Adjusting biaxial strain in the (0001) plane to reach a target strain normal to the plane for La5YO9 (P3m1)

MACE-MPA-0+D3(BJ) calculations in MACE 0.3.16 are used to find the biaxial strain in the (0001) plane at which La5YO9 (P3m1) has a strain normal to the plane of -1.7 %, to within 0.3 %. Calculations can be done at -2.4, -1.2, +1.2 and +2.4 % only.

At -1.2 % the calculation gives 1.5 %.

So far the result is too high. Because a crystal that is stretched in a plane usually gets thinner across it, the search moves to +2.4 %. The result there is -3.1 %.

From a linear estimate, the target lies at about +1.3 %. Running the nearest setting, +1.2 %: -1.5 %.

That is near enough to -1.7 %, so the search ends after three runs.